Picking a crystal by effective hole mass from crystals of four elements

Target: an effective hole mass of 0.240 mₑ (tolerance 0.050 mₑ) among 12 crystals of four elements. I run PBE in GPAW 26.7.0 on one candidate after another. Table of minimum direct gap for the candidates, taken from earlier calculations:

```
candidate    structure  minimum direct gap (eV)
AlBPN             P3m1                      1.3
Mg2Cd3HgTe6         Cm                      0.8
BaSrMg4As4       P-3m1                      1.4
Al2GaAsP2           Cm                      1.6
LuYTa2O8            P2                      4.4
Mg2SiSnN4          I-4                      2.3
NaLaHf2O6         Amm2                      4.0
ZrAl2PbO6          R32                      2.8
YScAl2N4          Pmm2                      1.0
ZnCdTeSe            Pm                      0.6
Zn5PbSe3S3        P3m1                      1.3
MgZn2CdS4         P3m1                      1.6
```

Earlier results for crystals of four elements show that those with a larger minimum direct gap mostly have a larger effective hole mass. I use this to choose the next candidate. Run 1 is MgZn2CdS4, giving 0.532 mₑ. Above target, so I go to AlBPN, with a smaller minimum direct gap of 1.3 eV, and get 0.396 mₑ. A straight line through the last two results puts the target at a minimum direct gap of about 1.0 eV. Of the candidates left, YScAl2N4 is nearest (1.0 eV), and it gives 0.426 mₑ. Against the rule of thumb, YScAl2N4 takes me further from the target. The minimum direct gap alone does not decide it, and I go on. Since the value is too high, I pick Mg2Cd3HgTe6, whose minimum direct gap is smaller at 0.8 eV. Result: 0.214 mₑ. This crystal meets the target of 0.240 mₑ, and the search is over.